Question: which of the 12 point defects in crystals that contain niobium has a substitution energy of 2.68 eV, within 0.20 eV? I calculate the substitution energy with rVV10 in the unnamed plane-wave code, one candidate at a time. For each candidate the change in volume per atom is already known from earlier calculations, as follows.

<table>
<tr><th>candidate</th><th>crystal structure</th><th>defect</th><th>change in volume (%)</th></tr>
<tr><td>NbWSeS3</td><td>Cm</td><td>Te-doped, cell of 24 atoms</td><td>1.52</td></tr>
<tr><td>TiNb2PtS8</td><td>P3m1</td><td>Zr-doped, cell of 48 atoms</td><td>0.82</td></tr>
<tr><td>NbSn2S6</td><td>P-3m1</td><td>Se-doped, cell of 36 atoms</td><td>0.82</td></tr>
<tr><td>NbS3</td><td>P-1</td><td>Ti-doped, cell of 32 atoms</td><td>-1.49</td></tr>
<tr><td>TaNbPdSe6</td><td>Cm</td><td>Sb-doped, cell of 45 atoms</td><td>0.39</td></tr>
<tr><td>NbW3Se8</td><td>P-6m2</td><td>S-doped, cell of 36 atoms</td><td>-0.41</td></tr>
<tr><td>NbMoTe2Se2</td><td>P-6m2</td><td>Ta-doped, cell of 24 atoms</td><td>0.26</td></tr>
<tr><td>Nb2PdSe2S4</td><td>C2/m</td><td>Al-doped, cell of 45 atoms</td><td>0.46</td></tr>
<tr><td>NbS2</td><td>CdI2 type</td><td>Sb-doped, cell of 27 atoms</td><td>2.87</td></tr>
<tr><td>NbWS4</td><td>P-6m2</td><td>Sb-doped, cell of 24 atoms</td><td>3.11</td></tr>
<tr><td>Nb2Sn2SeS7</td><td>P3m1</td><td>Ga-doped, cell of 36 atoms</td><td>1.36</td></tr>
<tr><td>NbWTeSe3</td><td>P3m1</td><td>Ta-doped, cell of 24 atoms</td><td>0.77</td></tr>
</table>

Earlier results for point defects in crystals that contain niobium show that those with a larger change in volume per atom mostly have a higher substitution energy. I use this to choose the next candidate. For Sb-doped NbWS4, the first candidate, the substitution energy is 4.69 eV. Too high. I switch to a smaller change in volume per atom, choosing Te-doped NbWSeS3 at 1.52 %: 0.85 eV. That is below the target. I move to a larger change in volume per atom and take Sb-doped NbS2 (2.87 %), which gives 2.76 eV. This is the crystal sought. Search finished after three runs.